The biaxial strain in the (100) plane is varied until the mean nearest-neighbour distance of Sr2RuSnO6 (I4/m) lies within 0.001 Å of 2.140 Å. The mean nearest-neighbour distance is obtained with MACE-MPA-0 in MACE 0.3.16. Only the settings -1, -0.5, 0, +0.5 and +1 % are available for calculation.

A first calculation at 0 % gives 2.145 Å. The search has so far given a value that is too high. We used the fact that stretching a crystal usually moves its atoms apart to choose the next setting. That setting is −1 %. The result is 2.136 Å.

Drawing a straight line through the last two runs gives about −0.56 %. At −0.5 %, the nearest available setting, the result is 2.140 Å. This is within the tolerance. The search is complete.